At which thickness of a film with (111) faces does the mean nearest-neighbour distance of Co (fcc) come to 2.4533 Å, within 0.0030 Å? Calculations with CHGNet 0.3.0 in the chgnet package are used to answer this. Runs are possible at 4, 10, 16 and 22 Å only, so the answer has to be one of these settings.

A first run is made at 16 Å and gives 2.4433 Å. This is too low, and one run does not show which way to go, so a second run is made at 22 Å. It gives 2.4530 Å. That result lies close enough to 2.4533 Å, so no further run is needed.